Using PBE+D3(BJ) in VASP 6.6.1, we calculate the change in volume per atom of 10 antimony-doped crystals that contain selenium one at a time until one reaches -1.2 %, within 0.1 %. Each candidate's distance to the site's neighbours is known from earlier calculations. These values are shown below.

| candidate | crystal structure | defect | mean distance to neighbours (Å) |
|---|---|---|---|
| TiSn3Se4S4 | P3m1 | Sb-doped, cell of 36 atoms | 2.7212 |
| W2Mo2Se5S3 | P3m1 | Sb-doped, cell of 36 atoms | 2.7146 |
| Hf4Te5Se3 | P3m1 | Sb-doped, cell of 36 atoms | 2.8981 |
| Sn4Se3S5 | P3m1 | Sb-doped, cell of 36 atoms | 2.6552 |
| Mo2TeSe2S | P3m1 | Sb-doped, +1.5% biaxial strain in the (0001) plane, cell of 24 atoms | 2.7788 |
| GaIn3Te2Se2 | P3m1 | Sb-doped, cell of 32 atoms | 2.8010 |
| Ga2SeS | P3m1 | Sb-doped, cell of 48 atoms | 2.5887 |
| ZrHf3Se8 | P2/m | Sb-doped, cell of 24 atoms | 2.9128 |
| HfSnSe3S | P3m1 | Sb-doped, cell of 24 atoms | 2.9372 |
| W2SeS3 | P-6m2 | Sb-doped, cell of 36 atoms | 2.7620 |

Within antimony-doped crystals that contain selenium, earlier results link a larger distance to the site's neighbours to a smaller change in volume per atom in most cases, which offers a guide for the search.

Starting with Sb-doped TiSn3Se4S4, we obtain a change in volume per atom of 0.0 %. This is too high, so a crystal with a larger distance to the site's neighbours is chosen next: Sb-doped Hf4Te5Se3, with a distance to the site's neighbours of 2.8981 Å. It gives -1.2 %. The search thus ends with this crystal, which matches the target of -1.2 % within the tolerance. In total it took two runs.